Finding the pressure that gives Al2GaInSb4 (Pmm2) a chosen mean nearest-neighbour distance

The question is which pressure brings the mean nearest-neighbour distance of Al2GaInSb4 (Pmm2) to 2.634 Å, within 0.003 Å. Runs with PBEsol in GPAW 26.7.0 are used to find it. Runs could be carried out at 0, 1, 2, 3 and 4 GPa and at no other setting.

At 1 GPa, the result is 2.655 Å.
The last result was too high. The correction follows from the fact that pressure usually brings the atoms closer together. The next run was made at 3 GPa. This gave 2.626 Å.
A linear estimate puts the target at roughly 2.4 GPa. The nearest setting, 2 GPa, gives 2.640 Å.
The search ends without a setting that meets the target. The results for the neighbouring settings 2 GPa and 3 GPa enclose the target of 2.634 Å. Both lie outside the tolerance. The better of the two is 2 GPa, which gives 2.640 Å. Interpolating linearly between them gives about 2.4 GPa for the target.